Among 15 crystals of space group R3m, the one sought has a maximum zone-centre phonon frequency without LO shift of 685 cm⁻¹, allowing 20 cm⁻¹. Its maximum zone-centre phonon frequency without LO shift is obtained candidate by candidate with PBE in CP2K.

Known values of the volume per atom from earlier calculations are collected for all candidates here.

| candidate | volume per atom (Å³) |
|---|---|
| AlGa2In2Sb5 | 32.893 |
| Al4AsP2N | 18.811 |
| CsRbICl | 48.586 |
| KNbS3 | 24.452 |
| Ga2AsP | 22.453 |
| CdPbTe2 | 42.430 |
| LiInTe2 | 33.824 |
| KSe3Br | 36.568 |
| CdZnS2 | 23.200 |
| HfSiC2 | 13.219 |
| CdSnTeS | 27.584 |
| Ga5Sb2As2P | 25.858 |
| ZnPbTe2 | 38.313 |
| GaBSbAs | 20.580 |
| CaZnPI | 29.475 |

In earlier results for crystals of space group R3m, crystals whose volume per atom is larger mostly had a lower maximum zone-centre phonon frequency without LO shift. The search follows this rule within the family.

The first candidate is CsRbICl, with a maximum zone-centre phonon frequency without LO shift of 102 cm⁻¹.

Since the result falls short of the target, GaBSbAs follows, its volume per atom being smaller at 20.580 Å³. The result is 689 cm⁻¹.

With this result, the crystal sought has been found, and the search stops after two runs.